The target is a minimum direct gap of 3.273 eV, with a tolerance of 0.090 eV, among 8 crystals that contain carbon. Each candidate is calculated in turn with vdW-DF-C09 in SIESTA. For the crystal structures, a prior relaxation with PBEsol was used. For each candidate, the table gives the mean atomic mass, which is known beforehand.

```
candidate,mean atomic mass (u)
SiC (R3m),20.05
LiHC2O2 (P-1),10.66
NbInC2 (P6_3mc),57.94
Si4SnC5 (P3m1),29.11
KCSN (Pbcm),24.29
SnC (P6_3mc),65.36
TiSi6C7 (R3m),21.46
SiC (P6_3mc),20.05
```

Earlier results for crystals that contain carbon show that those with a higher mean atomic mass mostly have a smaller minimum direct gap. This guides the choice of candidates. The search begins with TiSi6C7, which gives 1.403 eV. Since the value is below the target, a candidate with a lower mean atomic mass is chosen: LiHC2O2, at 10.66 u. Its result is 3.250 eV. That makes it the crystal sought, and the search stops after two runs.